Sought here is the thickness of a film with (0001) faces that gives ScInO3 (R-3) a mean nearest-neighbour distance of 2.014 Å within 0.003 Å. The values come from r2SCAN in VASP. Runs are possible only at 4.8, 9.6, 14.3 and 19.1 Å.

With 19.1 Å as the starting point, the value is 2.073 Å. Too high: that was the outcome of the first run, made at the end of the available range. With the search now confined to one side, 14.3 Å is tried next and gives 2.069 Å. Moving further in the same direction, a run at 9.6 Å yields 2.065 Å. That step went the right way but not far enough, so 4.8 Å is next. It gives 2.015 Å. The target of 2.014 Å is met within the tolerance, and the search is complete after four runs.